The question was which of 11 crystals of space group P-3m1 has a net spin moment per atom outside the frozen 4f shells of 0.383 μB, to within 0.040 μB. I calculated the net spin moment per atom outside the frozen 4f shells for one candidate at a time with PBE in VASP. For each candidate, the volume per atom is known from earlier work, and I've listed it below.

```
candidate,volume per atom (Å³)
Pr4Mn2As5,25.0
Dy2MnFe4Ge8,15.8
Sm3Co2Cu2P4,17.6
Sm2Mn5Si8,15.1
Pr2Ho2Co2As5,22.2
Dy2Fe5Ge8,15.7
NdTaFe4,15.1
Er4Co2P5,18.8
TbAlFe2,16.5
NdMg5Cr4,23.0
Tb3Tl2Ni2P4,21.8
```

Within crystals of space group P-3m1, earlier results point to a smaller net spin moment per atom outside the frozen 4f shells for those with a larger volume per atom in most cases, so I used that as a guide.

The first candidate was Pr4Mn2As5, with a net spin moment per atom outside the frozen 4f shells of 0.000 μB.

The value falls short, which calls for a smaller volume per atom. Tb3Tl2Ni2P4, with 21.8 Å³, gave 0.000 μB.

Too low, so I moved to a crystal with a smaller volume per atom, namely Er4Co2P5 (18.8 Å³), which gave 0.000 μB.

With the result too low, I turned to Sm2Mn5Si8, which has a smaller volume per atom (15.1 Å³), and obtained 0.402 μB.

This crystal fits the target, so no further candidates needed checking.